At which biaxial strain in the (11-20) plane does the volume per atom of Al2Ga3InN6 (P3m1) come to 11.873 Å³? The tolerance is 0.020 Å³. Runs are done with PET-MAD-S 1.6 in UPET. The available settings are -1, 0, +1 and +2 %. No others can be run.

Starting point: 0 %. Result: 11.725 Å³. The value so far is too low. It is known that stretching a crystal usually gives it more volume. So the next setting is +2 %. It gives 12.053 Å³. By a straight line through the last two results, the target lies near +0.9 %. +1 % is the closest setting available. It yields 11.886 Å³. The value is within the tolerance. The target was 11.873 Å³. Runs made: three runs.